## Finding the strain along [100] under uniaxial stress at which B3AsP2 (I-4m2) reaches a target transverse strain

At which strain along [100] under uniaxial stress does the transverse strain of B3AsP2 (I-4m2) reach -0.11 %, within 0.01 %? We answer this with r2SCAN calculations in VASP. The available runs cover -1, -0.5, +0.5 and +1 %, and no other settings.

Our first run is at -0.5 %. The result is 0.06 %. So far the value is too high. Since a crystal that is stretched in one direction usually shrinks across it, the next run uses +0.5 %, which gives -0.06 %. From a straight line through the last two points, the target should lie near +0.92 %. The closest setting we can use is +1 %, and there the result is -0.11 %. With -0.11 % at +1 %, the target of -0.11 % is met after three runs.